# Tuning the volume per atom of GaAlAs2 (P3m1) by adjusting the biaxial strain in the (0001) plane

For GaAlAs2 (P3m1), the aim is a volume per atom of 23.74 Å³ within 0.07 Å³. The biaxial strain in the (0001) plane is varied, and each setting is calculated with PBEsol in GPAW 26.7.0. Only the settings -2, -1, 0, +1 and +2 % were available for the runs.

We begin at 0 %, which yields 22.99 Å³. Because stretching a crystal usually gives it more volume, a result that is too low tells us which side of the range to try next. We therefore choose +2 % and obtain 23.71 Å³. That meets the target: at +2 %, the value is 23.71 Å³.